Exercise: find the biaxial strain in the (001) plane for which the volume per atom of MgCd2HgS4 (I-42m) equals 24.799 Å³ to within 0.010 Å³. We use r2SCAN, as implemented in the unnamed code. Runs are possible only at the settings -1, -0.5, 0, +0.5 and +1 %.

Step 1: run at -0.5 %. The value is 24.736 Å³. We have a value that is too low. It is known that stretching a crystal usually gives it more volume. That points the search toward +0.5 %. With +0.5 % we obtain 24.869 Å³. A straight line through the last two runs reaches the target at about -0.03 %. The nearest available setting is 0 %. It gives 24.804 Å³. This is within the tolerance. The search ends here.

The next table summarizes the runs described so far. They are listed in the order in which they were carried out.

```
strain (%)  volume per atom (Å³)
-0.5                      24.736
0.5                       24.869
0                         24.804
```